This section searches 11 crystals with the fcc structure for one with a Young's modulus of 60.6 GPa, within 9.0 GPa, calculating one candidate at a time with MACE-MPA-0 in MACE. For each candidate, earlier calculations provide the mean nearest-neighbour distance:

| candidate | mean nearest-neighbour distance (Å) |
|---|---|
| Ac | 3.997 |
| Hf | 3.156 |
| Mg | 3.188 |
| Fe | 2.442 |
| Rh | 2.715 |
| La | 3.734 |
| Y | 3.579 |
| Co | 2.489 |
| Zr | 3.207 |
| Ca | 3.921 |
| Pd | 2.800 |

Among crystals with the fcc structure, a larger mean nearest-neighbour distance has mostly gone with a lower Young's modulus in earlier results, and the search uses this as a guide.

For La, the first candidate, the result is 40.2 GPa. For Y, chosen for its smaller mean nearest-neighbour distance of 3.579 Å after a result that was too low, the calculation gives 55.8 GPa. With this crystal found, the search is complete after two runs.